# SrCaTi2O6 (Cmcm): adjusting biaxial strain in the (001) plane to reach a chosen volume per atom

The question here is which biaxial strain in the (001) plane gives SrCaTi2O6 (Cmcm) a volume per atom of 11.420 Å³, within 0.020 Å³. We calculate the volume per atom with PBEsol, using CP2K. We can only run the calculations at -1, 0, +1 and +2 %.

The first run, at 0 %, gives 11.564 Å³.
So far the result is too high. We know that stretching a crystal usually gives it more volume. This points to -1 %, which yields 11.422 Å³.
The result falls within the tolerance, so no further run is needed.